The question addressed is which of 8 crystals with the rock-salt structure reaches a maximum zone-centre phonon frequency without LO shift of 133.6 cm⁻¹, within 4.0 cm⁻¹. The maximum zone-centre phonon frequency without LO shift is obtained candidate by candidate from PBE+D3 calculations in Quantum ESPRESSO.

Values of the mean nearest-neighbour distance from earlier calculations are listed below for all candidates.

```
candidate,mean nearest-neighbour distance (Å)
MgS,2.60
LiCl,2.54
LiF,2.00
AgI,3.03
NaCl,2.83
CaS,2.83
LiBr,2.72
LiI,2.97
```

Since earlier results for crystals with the rock-salt structure show a lower maximum zone-centre phonon frequency without LO shift mostly where the mean nearest-neighbour distance is larger, the candidates are chosen with this in view.

1. The search begins with LiCl, which gives 182.7 cm⁻¹.
2. This is too high, so a crystal with a larger mean nearest-neighbour distance is taken next. The choice is LiBr, with a mean nearest-neighbour distance of 2.72 Å, and it gives 151.9 cm⁻¹.
3. As the result exceeds the target, the next candidate should have a larger mean nearest-neighbour distance. NaCl, at 2.83 Å, is chosen and yields 150.6 cm⁻¹.
4. Since the result is too high, the search moves to a larger mean nearest-neighbour distance. The candidate LiI, whose mean nearest-neighbour distance is 2.97 Å, gives 135.0 cm⁻¹.

This result matches the target within the tolerance, so the crystal is the one being looked for. The search required four runs.